**Solution: choosing the biaxial strain in the (010) plane that gives CdSb (Pbca) its wanted density**

Question: which biaxial strain in the (010) plane gives CdSb (Pbca) a density of 6.592 g/cm³, within 0.010 g/cm³? It is answered by runs with PBE in SIESTA. Only the following settings are available: -3, -2, -1 and 0 %.

To begin, −1 % is tried, giving 6.467 g/cm³. Next step: −3 %, chosen because the value is too low and stretching a crystal usually lowers its density. This run gives 6.592 g/cm³. This meets the target: −3 % gives 6.592 g/cm³, after two runs.